Which of these 11 point defects in crystals that contain tin has a maximum gap near the Fermi level of 1.113 eV, within 0.050 eV? To answer that, the candidates were calculated one at a time with PBEsol in GPAW. Previous calculations provide the distance to the site's neighbours of all candidates, as follows:

```
candidate   crystal structure                             defect  mean distance to neighbours (Å)
SnSb2Te4                    –  Tl-doped, sheet, cell of 28 atoms                           3.1662
SnS2                    Fd-3m         Ti-doped, cell of 24 atoms                           2.4554
MgCdSn2O6                  R3                             25% Al                           1.9600
Ti2SnPbO6                P4mm                            16.7% F                           1.9894
GeSnSe2S2                   –                    16.7% Ga, sheet                           2.5550
GeSnO4                   Cmmm         Bi-doped, cell of 24 atoms                           2.1637
NaSn2BiO6                  R3         Sb-doped, cell of 30 atoms                           2.0653
SiGe5Sn3C9               P31m         In-doped, cell of 36 atoms                           2.1563
SiGe4SnN8                C2/m                            6.25% C                           2.0339
PtSnS                   P2_13                              25% I                           2.7288
Si5Ge2SnC4                 R3         As-doped, cell of 24 atoms                           2.3544
```

For point defects in crystals that contain tin, earlier results suggest a trend: the distance to the site's neighbours and the maximum gap near the Fermi level tend to move in opposite directions, so those with a larger distance to the site's neighbours mostly have a smaller maximum gap near the Fermi level. This guides which one to pick.

The first candidate is As-doped Si5Ge2SnC4, and its maximum gap near the Fermi level comes out at 0.252 eV. Too low, so the next choice is a crystal whose distance to the site's neighbours is smaller. That is MgCdSn2O6 with 25% Al, at 1.9600 Å, and it comes out at 1.995 eV. Drawing a straight line through the last two points, the target should lie near a distance to the site's neighbours of 2.1596 Å. The closest remaining candidate is In-doped SiGe5Sn3C9 at 2.1563 Å, which gives 0.934 eV. The result is below the target. I therefore moved to a crystal with a smaller distance to the site's neighbours, namely SiGe4SnN8 with 6.25% C (2.0339 Å), which gives 0.940 eV. The value is too low. Going to a smaller distance to the site's neighbours leads to Ti2SnPbO6 with 16.7% F at 1.9894 Å, which gives 1.262 eV. So the search ends here with no hit. It is worth seeing how that conclusion is reached. The results and the guiding rule together say the wanted crystal should have a distance to the site's neighbours between 1.9894 Å and 2.0339 Å, and when I checked the candidates we had not run yet, none of them fell between those values. The closest result was Ti2SnPbO6 with 16.7% F's, at 1.262 eV.